The question is at which thickness of a film with (110) faces the ionisation energy of ScAlN2 (P4/mmm) reaches 4.20 eV, within 0.01 eV. I answered it with HSEsol calculations in VASP. The crystal structures were relaxed beforehand with a different method, PBEsol. Runs are limited to 4.3, 6.4, 8.6 and 10.7 Å, and no other settings are available.

The first setting tried is 6.4 Å, which gives 4.29 eV.

Too high. With only one point it isn't clear which way to move, so I tried 10.7 Å next and got 4.34 eV.

The value moved away from the target, so 4.3 Å, on the other side, is next. The result is 4.20 eV.

That sits within the tolerance of the target, so no further runs are needed. Total: three runs.